For GeSb2S4 (R3m), a volume per atom of 23.350 Å³ is targeted, with a tolerance of 0.020 Å³. The strain along [0001] under uniaxial stress is varied, and each setting is calculated with r2SCAN+rVV10 in the unnamed code. Each calculation must use one of the settings -1, -0.5, 0, +0.5 and +1 %. Settings outside this list are not available.

A first calculation is made at 0 %. It yields 23.301 Å³. It is known that stretching a crystal usually gives it more volume. With the current value too low, this fixes the side on which the next setting lies. The run at +1 % gave 23.462 Å³.

Drawing a straight line through the last two points places the target near +0.30 %. At +0.5 %, the nearest setting, the result is 23.379 Å³. Between the neighbouring settings 0 % and +0.5 %, the result passes the target of 23.350 Å³. Neither of the two results is close enough to count. The closest is the one for +0.5 %, at 23.379 Å³. The target would be reached at about +0.31 % if the result varied linearly between them.